Finding the share of Cu replaced by Ag that gives Cu3TeS3Cl (R3m) a wanted formation energy

The question here concerns Cu3TeS3Cl (R3m): what share of Cu replaced by Ag brings its formation energy to -0.217 eV/atom, give or take 0.003 eV/atom? Calculations with PBE, carried out in GPAW, provide the answer. A run is possible at each of 0, 33.3, 66.7 and 100 %, and these are the only settings we can use.

Starting at 0 %, we obtain -0.237 eV/atom. An extreme setting was used for the first run, and the value it produced is too low. This leaves settings on one side only, and the natural next step is 66.7 %. That run gives -0.200 eV/atom.

A linear estimate from the last two runs places the target at roughly 36 %, so the next run is at the nearest available setting, 33.3 %. It gives -0.219 eV/atom. That is within the tolerance around the target of -0.217 eV/atom, which brings the search to an end.

To close this part, the table below summarizes every run in the sequence in which it was carried out.

| share replaced (%) | formation energy (eV/atom) |
|---|---|
| 0 | -0.237 |
| 66.7 | -0.200 |
| 33.3 | -0.219 |